At which strain along [001] under uniaxial stress does Ba2HfTiO6 (P4/mmm) reach a density of 7.198 g/cm³, within 0.009 g/cm³? We determine this by PBEsol calculations with Quantum ESPRESSO 7.5. Each run must use one of the settings 0, +1.5, +3 and +4.5 %. Other settings are not available.

We start at 0 % and obtain 7.322 g/cm³. Known from physics: stretching a crystal usually lowers its density. With the current value too high, the search moves to +3 % and obtains 7.200 g/cm³. This lies within the tolerance around the target of 7.198 g/cm³, so the search ends after two runs.